**Screening crystals of two elements for a target effective electron mass**

The task in this entry is to find, among 11 crystals of two elements, one whose effective electron mass is 0.390 mₑ within 0.030 mₑ. Each candidate is calculated separately with PBE in CP2K 2026.2. Before these calculations I relaxed the crystal structures with a different method, PBEsol. For each candidate, the table gives its band gap from earlier calculations.

<table>
<tr><th>candidate</th><th>band gap (eV)</th></tr>
<tr><td>SnO2 (P4_2/mnm)</td><td>0.9</td></tr>
<tr><td>CO2 (P6_3/mmc)</td><td>4.0</td></tr>
<tr><td>GaP (wurtzite)</td><td>1.4</td></tr>
<tr><td>Si7Ge3 (R3m)</td><td>0.5</td></tr>
<tr><td>BiF3 (Pnma)</td><td>5.1</td></tr>
<tr><td>Nb2O5 (C2/m)</td><td>2.2</td></tr>
<tr><td>CaSe (rock salt)</td><td>1.9</td></tr>
<tr><td>BiS2 (C2/m)</td><td>1.0</td></tr>
<tr><td>TiO2 (P6_3/mmc)</td><td>3.3</td></tr>
<tr><td>La2O3 (P-3m1)</td><td>3.8</td></tr>
<tr><td>PbF2 (Pnma)</td><td>4.2</td></tr>
</table>

Among crystals of two elements, a larger band gap has mostly gone with a larger effective electron mass in earlier results. I let this guide which candidate to try. The first candidate is SnO2, and its effective electron mass comes out as 0.168 mₑ. Too low. I therefore pick CaSe, whose band gap is larger at 1.9 eV, and obtain 0.373 mₑ. This crystal meets the target of 0.390 mₑ, so the search ends here.